Sought is a crystal among 11 crystals that contain lead whose formation energy lies within 0.10 eV/atom of −0.90 eV/atom. Calculations use LDA in VASP 6.6.1, one candidate after another. Each candidate's mean atomic mass is listed here:

```
candidate           mean atomic mass (u)
GePbO4 (Pmn2_1)                    57.30
Sr2HfPbO6 (Fm-3m)                  65.69
MgPbSe2 (P3m1)                     97.36
Mg2PbO4 (spinel)                   45.69
Si3Pb3C2 (P3m1)                    91.23
HfAl2PbO6 (R32)                    53.56
Sr2TiPbO6 (Amm2)                   52.63
RbNaPb2F6 (P4/mmm)                 63.68
La2GaAg4Pb (R-3m)                 123.28
FePb2I6 (Fm-3m)                   136.85
Si5PbN8 (Pm)                       32.83
```

Guide for the choice: in earlier results for crystals that contain lead, the formation energy is mostly higher where the mean atomic mass is higher.

Candidate one, FePb2I6, has a formation energy of −0.55 eV/atom. The result lies above the target, so La2GaAg4Pb, whose mean atomic mass is lower at 123.28 u, is tried. It gives −0.31 eV/atom. This is a step in the wrong direction: La2GaAg4Pb does not follow the rule of thumb, showing that mean atomic mass is not the only factor. The search continues. Since the value is too high, the search moves to a lower mean atomic mass. The choice is MgPbSe2 (97.36 u), which gives −0.71 eV/atom. A straight line through the last two results puts the target at a mean atomic mass of about 85.05 u. Of the crystals left, Si3Pb3C2 comes nearest (91.23 u) and gives 1.56 eV/atom. The rule of thumb fails for Si3Pb3C2, whose result moved away from the target. Since mean atomic mass does not settle it alone, the search goes on. To bring the value down, Si5PbN8 is taken next, since its mean atomic mass is lower (32.83 u). The result is −0.95 eV/atom. This is the crystal that was looked for, so the search ends here.